## MgSnS2 (single layer): setting the mean nearest-neighbour distance by strain along a shortest lattice vector under uniaxial stress

The aim is to find the strain along a shortest lattice vector under uniaxial stress at which the mean nearest-neighbour distance of MgSnS2 (single layer) reaches 2.4824 Å, to within 0.0008 Å. Calculations with r2SCAN in VASP 6.6.1 are used for this. Only the following settings can be calculated: 0, +1, +2 and +4 %.

The search starts at +1 %, which gives 2.4784 Å. Too low, but a single run cannot show which way to go. A second run at 0 % gives 2.4829 Å. That meets the target of 2.4824 Å within the tolerance, and the search stops after two runs. An exact value of 2.4824 Å would lie at roughly +0.11 %, interpolated between runs.